Which of these 10 films with (11-20) faces has an electron affinity of 4.203 eV, within 0.040 eV? The electron affinity is calculated with LDA in the unnamed code, one candidate at a time. The table below lists the band gap of each candidate, taken from earlier calculations.

```
candidate         crystal structure                    film  band gap (eV)
Al4C3(11-20)                   R-3m                   6.6 Å           1.39
MgSnN2(11-20)                   R3m                  10.1 Å           0.19
Ga2SbAs(11-20)                    –  8 Å, As at the surface           1.14
In2SiS(11-20)                   R3m                   4.3 Å           1.33
Zr2SN2(11-20)              P6_3/mmc                   3.6 Å           0.92
Ga5AsP2N2(11-20)                R3m                   5.4 Å           0.68
Si3GeSnC3(11-20)               P3m1                   6.7 Å           0.38
ZnCdTeSe(11-20)                 R3m                   6.3 Å           1.52
Hg2AsI(11-20)                   R3m                   8.9 Å           1.15
In2S3(11-20)                    R-3                   9.7 Å           1.14
```

Earlier results for films with (11-20) faces show that those with a larger band gap mostly have a smaller electron affinity, which helps guide the choice. A first calculation for ZnCdTeSe(11-20) yields an electron affinity of 4.044 eV. That is below the target. Next comes In2SiS(11-20), with a smaller band gap of 1.33 eV, and it gives 4.026 eV. With In2SiS(11-20), the result went the wrong way. The band gap alone does not decide the outcome, and the search carries on. Since the result is below the target, a crystal with a smaller band gap comes next. Hg2AsI(11-20), at 1.15 eV, gives 4.202 eV. So this is the crystal in question, and the search stops after three runs.